The task is to find, among 13 crystals of space group Cm, one with a Debye temperature of 496.91 K ± 30.00 K. Candidates are calculated one after another with PET-MAD-S 1.6 in UPET. The volume per atom of each candidate is known from earlier calculations and is listed in the table below.

\begin{tabular}{lr}
\hline
candidate & volume per atom (Å³) \\
\hline
TaNbAsN & 13.97 \\
TaV3B4 & 9.63 \\
Zr2Hf2SeS7 & 23.87 \\
AlGaSbAs & 25.91 \\
Sc2AlGaN4 & 10.14 \\
Cd5Pb3Te8 & 35.98 \\
TaNbO3 & 11.49 \\
Hf2Pt2SeS7 & 21.87 \\
YGa2N3 & 13.50 \\
MgIn2As & 24.92 \\
Ta5NbN6 & 11.48 \\
Cd7Te5SeS & 32.68 \\
Na2Bi2TeS3 & 26.11 \\
\hline
\end{tabular}

For crystals of space group Cm, earlier results suggest that the volume per atom and the Debye temperature mostly move in opposite directions. Candidates with a larger volume per atom are therefore expected to have a lower Debye temperature. Starting with Hf2Pt2SeS7, the calculated Debye temperature is 227.15 K. The result lies below the target, which points to a smaller volume per atom. The next candidate is TaNbO3, with 11.49 Å³, and it gives 490.15 K. This value satisfies the tolerance, and the search among the crystals stops with this one.